Which of the crystals that contain gold has the wanted mean nearest-neighbour distance

The question is which of 10 crystals that contain gold has a mean nearest-neighbour distance of 2.59 Å, within 0.02 Å. The mean nearest-neighbour distance is calculated for one candidate at a time with PBE+D3(BJ) in GPAW 26.7.0. The mean atomic mass of each candidate is already known and is listed below.

```
candidate	structure	mean atomic mass (u)
AuBr	rock salt	138.4
AlAuSeS	Pmm2	83.7
GaAuSe2	P3m1	106.2
AuI	P4_2/ncm	161.9
AuBiO2	P3m1	109.5
AuBiSbCl	P3m1	140.8
AuBiS2	P3m1	117.5
AuBiTe2	P3m1	165.3
AuBiSe2	P3m1	141.0
GaAuSeS	R3m	94.4
```

Earlier results for crystals that contain gold show that those with a higher mean atomic mass mostly have a larger mean nearest-neighbour distance. This guides the choice of the next candidate.

The first candidate is AlAuSeS, and its mean nearest-neighbour distance comes out as 2.52 Å. Below target. The next choice is GaAuSeS, with a higher mean atomic mass of 94.4 u, giving 2.38 Å. The result for GaAuSeS goes against the guide, so mean atomic mass cannot be the only factor. The search continues from here. Since the value is too low, a higher mean atomic mass is needed. AuBiS2 has 117.5 u and gives 2.59 Å. That matches the target of 2.59 Å, and the search stops after three runs.